# Crystals that contain yttrium: picking a crystal by its minimum direct gap

The search covers 10 crystals that contain yttrium. The goal is a minimum direct gap of 0.34 eV within 0.08 eV, calculated for each candidate in turn with LDA in CP2K.

The following table shows, for each candidate, the mean nearest-neighbour distance that earlier calculations report.

```
candidate,structure,mean nearest-neighbour distance (Å)
YAl2N3,Cmc2_1,1.928
YAlBN3,P3m1,1.775
YScGaN3,Cm,2.035
YScAlN3,I4mm,2.043
YSc3InN5,R3m,2.256
Y2CdS4,spinel,2.571
Y2In5N7,R-3m,2.339
YAl2GaN4,P-42m,1.954
YTlS2,R-3m,2.809
YGeSb3Te7,P3m1,2.974
```

Past results for crystals that contain yttrium guide the search. In these crystals a larger mean nearest-neighbour distance mostly means a smaller minimum direct gap. You start with YTlS2, which gives 2.18 eV. Since the value exceeds the target, YGeSb3Te7 comes next, with a larger mean nearest-neighbour distance of 2.974 Å. It gives 0.34 eV. That matches the target of 0.34 eV, and the search ends after two runs.